Consider La2ScFeO6 (P4/mmm). Calculations with PET-OMat-S in UPET are used to find the pressure at which its lattice parameter c equals 7.891 Å, to within 0.010 Å. We are restricted to the settings 0, 3, 6 and 9 GPa, and no other runs can be performed.

Starting at 0 GPa, we find 7.970 Å.

At this stage the value is too high. It is known that pressure usually shortens the lattice parameters, and so the setting 6 GPa should bring the value closer to the target. The run gives 7.812 Å.

The straight line through the two latest runs meets the target at about 3.0 GPa. Taking the nearest available setting, 3 GPa, we find 7.892 Å.

This is within the tolerance of the target, so the search ends here.